## Which of the indium-doped crystals that contain silicon has the wanted change in volume per atom

Goal: a change in volume per atom of 1.3 %, within 0.2 %, among 16 indium-doped crystals that contain silicon. The change in volume per atom comes from PBEsol calculations in Quantum ESPRESSO, one candidate at a time. Below, the candidates are listed with their distance to the site's neighbours, taken from earlier calculations.

| candidate | crystal structure | defect | mean distance to neighbours (Å) |
|---|---|---|---|
| ZnSiAs2 | I-42d | In-doped, cell of 32 atoms | 2.617 |
| HfTiSi2C4 | P3m1 | In-doped, cell of 32 atoms | 2.205 |
| MoSiC2 | R3m | In-doped, cell of 28 atoms | 2.196 |
| SiGeSn2 | R3m | In-doped, cell of 28 atoms | 2.596 |
| Y2Si2O7 | P2_1/m | In-doped, cell of 44 atoms | 2.017 |
| SrAlSi | P-6m2 | In-doped, cell of 24 atoms | 2.547 |
| ZrCuSi2 | P4/nmm | In-doped, cell of 32 atoms | 2.807 |
| Ta6SiGe | Pm-3 | In-doped, cell of 32 atoms | 2.951 |
| Zn2SiO4 | I-42d | In-doped, cell of 28 atoms | 2.028 |
| SiC | zinc blende | In-doped, cell of 32 atoms | 2.134 |
| SiGeO4 | I4_1md | In-doped, cell of 36 atoms | 2.044 |
| NbSiC2 | P3m1 | In-doped, cell of 36 atoms | 2.192 |
| Hf2SiSnO8 | I-4m2 | In-doped, cell of 48 atoms | 1.993 |
| Si3Ge3N8 | Imm2 | In-doped, cell of 28 atoms | 2.141 |
| NiSi2 | Immm | In-doped, +2% biaxial strain in the (110) plane, cell of 24 atoms | 2.472 |
| TaNbSi2C4 | P3m1 | In-doped, cell of 32 atoms | 2.181 |

Among indium-doped crystals that contain silicon, the distance to the site's neighbours and the change in volume per atom have mostly moved in opposite directions in earlier results: where the distance to the site's neighbours is larger, the change in volume per atom is usually smaller. The search uses this as a guide.

The first candidate is In-doped NiSi2, and its change in volume per atom comes out as 1.6 %. Since the value is too high, a larger distance to the site's neighbours is needed. In-doped SiGeSn2 has 2.596 Å and gives -0.7 %. A linear estimate from the last two results gives a distance to the site's neighbours of about 2.488 Å. The closest remaining candidate is In-doped SrAlSi (2.547 Å). Its result is 1.2 %. So this is the crystal that fits the target of 1.3 %. The search ends after three runs.